**A target Debye temperature among crystals that contain palladium**

The aim is to find, among 8 crystals that contain palladium, one with a Debye temperature of 462.8 K to within 6.0 K. Each candidate was calculated in turn with MACE-MPA-0 in MACE.

For each candidate, the volume per atom from earlier calculations is as follows:

```
candidate    structure  volume per atom (Å³)
Pd4SiGe3            Pm                 15.99
Pd3PtSi4            R3                 14.35
MnCoNi5Pd         Pmm2                 11.80
Fe2PdIr         P4/mmm                 13.77
CoPd3Si2Ge2         Pm                 14.70
CoPdSn4         P4/mmm                 21.78
PdIrSi2         Pmc2_1                 14.70
PdPt3BiSb7          R3                 23.94
```

Among earlier results for crystals that contain palladium, those with a larger volume per atom mostly have a lower Debye temperature, which guides the choice here.

For Fe2PdIr, the first candidate, the Debye temperature is 358.1 K.

Below the target, hence a smaller volume per atom: MnCoNi5Pd, with 11.80 Å³, gives 463.2 K.

This crystal matches the target of 462.8 K, and the search stops.